For TaAs2 (C2/m), the biaxial strain in the (010) plane is varied until the mean nearest-neighbour distance is within 0.002 Å of 2.619 Å. All runs use PBEsol in VASP. Runs exist for -0.8, 0, +0.8 and +1.6 % only. Other settings are not covered.

At 0 %, the first calculation yields 2.595 Å. Value so far: too low. Physically, stretching a crystal usually moves its atoms apart. The search therefore moves to +0.8 %, with the result 2.608 Å.

A linear estimate based on the last two runs gives +1.48 %. The closest available setting is +1.6 %. It yields 2.620 Å. The result matches 2.619 Å within the tolerance. The search ends after three runs.

The runs described above are listed below in the order in which they were made.

<table>
<tr><th>strain (%)</th><th>mean nearest-neighbour distance (Å)</th></tr>
<tr><td>0</td><td>2.595</td></tr>
<tr><td>0.8</td><td>2.608</td></tr>
<tr><td>1.6</td><td>2.620</td></tr>
</table>